At which biaxial strain in the (0001) plane does the band gap of ZnCdSeS (P3m1) reach 0.722 eV, within 0.007 eV? You answer this with PBEsol+D3(BJ)+U calculations in VASP. For this task, you pick your runs from -2.25, -1.5, -0.75 and 0 % and from nothing else.

The search begins at -1.5 %, which gives 0.678 eV. The result falls short of the target. A second run at -2.25 % shows the direction and gives 0.624 eV. The last two runs, joined by a straight line, suggest about -0.89 %. The closest available choice is -0.75 %, and it yields 0.723 eV. This lies within the tolerance, so the search stops.